Among 9 tantalum-doped crystals that contain oxygen, we seek a change in volume per atom of 2.6 %, within 0.1 %. Each trial is one PBEsol calculation in the unnamed code. Below, distance to the site's neighbours for each candidate, taken from earlier calculations.

| candidate | crystal structure | defect | mean distance to neighbours (Å) |
|---|---|---|---|
| WMoO6 | P4mm | Ta-doped, cell of 32 atoms | 1.9323 |
| Ba2Nb5O9 | P4/mmm | Ta-doped, cell of 32 atoms | 2.0711 |
| Sr2TiO4 | I4/mmm | Ta-doped, cell of 63 atoms | 1.9709 |
| Sr2ZnMoO6 | I4/m | Ta-doped, cell of 40 atoms | 1.9752 |
| Hf2CO | R-3m | Ta-doped, cell of 28 atoms | 2.2655 |
| Na2Cu2TeO6 | C2/m | Ta-doped, cell of 44 atoms | 2.0045 |
| Ge2SnO6 | C2 | Ta-doped, cell of 36 atoms | 1.8489 |
| BaZrO3 | I4/mcm | Ta-doped, cell of 40 atoms | 2.0140 |
| Sr2AlMoO6 | Fm-3m | Ta-doped, cell of 40 atoms | 1.9748 |

Earlier results for tantalum-doped crystals that contain oxygen show that a larger distance to the site's neighbours mostly goes with a smaller change in volume per atom. This guides the choice. First, Ta-doped Ba2Nb5O9. Its change in volume per atom comes out as −0.1 %. Since the value is too low, Ta-doped Ge2SnO6 follows, its distance to the site's neighbours being smaller at 1.8489 Å. It yields 2.7 %. This is the one looked for. It agrees with 2.6 % within the tolerance.